Finding a crystal with a set mean nearest-neighbour distance among crystals that contain aluminium

Goal: find among 12 crystals that contain aluminium a crystal whose mean nearest-neighbour distance is 2.18 Å, within 0.03 Å. Each candidate was calculated separately with SevenNet-l3i5 in SevenNet 0.13.0.

We used the known mean atomic mass of the candidates, listed here.

| candidate | structure | mean atomic mass (u) |
|---|---|---|
| LaAl2Cu3O6 | C2/m | 40.0 |
| CeAl2Ni | Cmcm | 63.2 |
| Al3GaIn2Sb3As3 | Cm | 80.9 |
| MnAlGaFeF10 | Cm | 28.4 |
| TiTaAl2 | P3m1 | 70.7 |
| AlBSbAs | R3m | 58.6 |
| MnAl2O4 | spinel | 24.7 |
| Al6CoCu4Ir | P2/m | 55.6 |
| Zr2HfAlN4 | Pmm2 | 55.5 |
| AlInO2 | R-3m | 43.4 |
| ZrAlWC | P-6m2 | 78.5 |
| LiAlO2 | P4_12_12 | 16.5 |

The choice followed earlier results for crystals that contain aluminium, in which a higher mean atomic mass was mostly accompanied by a larger mean nearest-neighbour distance. For LiAlO2, the first candidate, the result was 1.82 Å. The result fell short of the target, so we went to LaAl2Cu3O6, whose mean atomic mass of 40.0 u is higher. It gave 1.92 Å. Since the result was too low, we chose AlBSbAs, with a higher mean atomic mass (58.6 u). Its result was 2.26 Å. A linear estimate gave about 54.2 u for the mean atomic mass. The closest candidate left was Zr2HfAlN4, with 55.5 u, and it came out at 2.17 Å. So this was the crystal in question, found after four runs.